Calculations with r2SCAN, performed in the unnamed code, are used to determine the share of As replaced by P at which BAs (wurtzite) attains a lattice parameter a of 3.316 Å, within 0.009 Å. The admissible settings for a run are limited to 0, 25, 50, 75 and 100 %.

At 50 %, the first run yields 3.278 Å. Since the value is too low and its dependence on the setting is not yet known, a further run is made at 0 %. It gives 3.365 Å. The straight line through the two most recent points crosses the target at about 28 %. A run at 25 %, the nearest available setting, gives 3.322 Å. The result 3.322 Å at 25 % meets the target, and the search ends after three runs.